Which of 11 single layers that contain bromine has a band gap of 1.741 eV, within 0.100 eV? The band gap is computed one candidate at a time with PBEsol in GPAW. Earlier calculations give the mean nearest-neighbour distance of each candidate:

```
candidate   mean nearest-neighbour distance (Å)
ZnCoBr4                                   2.552
Mg2IBr3                                   2.655
ZnHgBr4                                   2.646
CdPbBr4                                   2.818
TaAsBr                                    2.595
BiSbI5Br                                  2.949
Cr2BrCl5                                  2.343
Na2ReIBr5                                 2.624
Sn4BrN4Cl3                                2.287
ZnCdBr4                                   2.640
AgBr                                      2.712
```

Earlier results for single layers that contain bromine show that a larger mean nearest-neighbour distance mostly goes with a larger band gap, which guides the choice here. Starting with TaAsBr: 0.000 eV. As the value fell short of the target, CdPbBr4, whose mean nearest-neighbour distance is larger at 2.818 Å, was calculated next and gave 2.945 eV. A linear estimate from the last two points gives a mean nearest-neighbour distance of about 2.727 Å. AgBr (2.712 Å) is nearest and gives 1.751 eV. It matches 1.741 eV, which ends the search after three runs.